Calculations with TPSS in VASP are made, candidate by candidate, to find which of 13 crystals of three elements reaches a minimum direct gap of 1.599 eV within 0.100 eV. Before these calculations, the structures were relaxed with LDA.

Each candidate is listed below with its known mean atomic mass.

| candidate | structure | mean atomic mass (u) |
|---|---|---|
| MgPbS2 | R3m | 73.9 |
| ZrTi3O8 | P2/m | 30.2 |
| Si3Ge3N8 | Pm | 29.6 |
| Mg3ZnO4 | Pm-3m | 25.3 |
| Mg3ZnO4 | R-3m | 25.3 |
| Pb2SeS | R3m | 131.4 |
| SrLiSb | Pnma | 72.1 |
| TaGaO4 | P1 | 52.4 |
| Y3InN4 | Cmmm | 54.7 |
| Zr2TiO6 | Immm | 36.3 |
| Ta3NbO10 | Pm | 56.8 |
| Hf3Ge3N8 | Pm | 61.8 |
| SiGeO4 | I4_1md | 27.5 |

The choice is guided by earlier results for crystals of three elements, in which a higher mean atomic mass mostly came with a smaller minimum direct gap.

The minimum direct gap of SrLiSb, taken first, comes out as 0.619 eV. A lower mean atomic mass is sought because the last value is too low. The candidate TaGaO4 (52.4 u) is taken and gives 4.370 eV. A linear estimate from the last two results places the target at a mean atomic mass near 67.0 u. The closest remaining candidate is Hf3Ge3N8, at 61.8 u, which yields 1.570 eV. The target of 1.599 eV is met, so this is the crystal that was looked for.